For ZrHf3O8 (I-42m), the mean nearest-neighbour distance is to be brought to 2.0542 Å within 0.0009 Å by choosing the strain along [001] under uniaxial stress. Runs use PBEsol in VASP. Runs are possible only at -2, -1, 0, +1 and +2 %.

First run at 0 %: the result is 2.0586 Å. The value is above the target. With only one run the direction is unclear, so -2 % is tried next, giving 2.0676 Å. A straight line through the two latest points meets the target at roughly +1.0 %. Next is +1 %, the nearest available, giving 2.0546 Å. That is within the tolerance, so the search ends here.